Using r2SCAN in VASP, the density of states near the Fermi level is calculated for one candidate after another, in order to find which of 9 crystals that contain titanium reaches 0.73 states/eV per atom within 0.03 states/eV per atom.

The table below lists the mean nearest-neighbour distance of each candidate, as obtained in earlier calculations.

```
candidate            mean nearest-neighbour distance (Å)
TiTa (P4/nmm)                                     2.8220
Ti4Al3Ga (Cmmm)                                   2.8015
Ti3In (Cu3Au type)                                2.9388
TiAl3 (Cmmm)                                      2.7332
HfTi4C2N3 (R3m)                                   2.1538
Ti3Co3Si2Sn (P-62m)                               2.3903
Ti4CN3 (R-3m)                                     2.1231
Ti3V2C2N3 (R3m)                                   2.0863
TiVSi4 (Amm2)                                     2.4676
```

Since earlier results for crystals that contain titanium show that a larger mean nearest-neighbour distance mostly accompanies a higher density of states near the Fermi level, this relation serves as a guide in choosing among the candidates. The first candidate is TiAl3, whose density of states near the Fermi level comes out as 0.50 states/eV per atom. To raise the result, the search moves to a larger mean nearest-neighbour distance: Ti3In, with 2.9388 Å, gives 1.02 states/eV per atom. The last two results suggest, by a linear estimate, a mean nearest-neighbour distance of about 2.8241 Å. TiTa is closest among those left, at 2.8220 Å. It yields 1.74 states/eV per atom. Against the rule of thumb, the result for TiTa lies further from the target. Evidently the mean nearest-neighbour distance does not account for everything, and the search goes on. Since the value is too high, a candidate with a smaller mean nearest-neighbour distance is chosen, namely Ti4Al3Ga (2.8015 Å). The calculation gives 0.75 states/eV per atom. As this agrees with the target value of 0.73 states/eV per atom within the tolerance, this crystal is the one sought.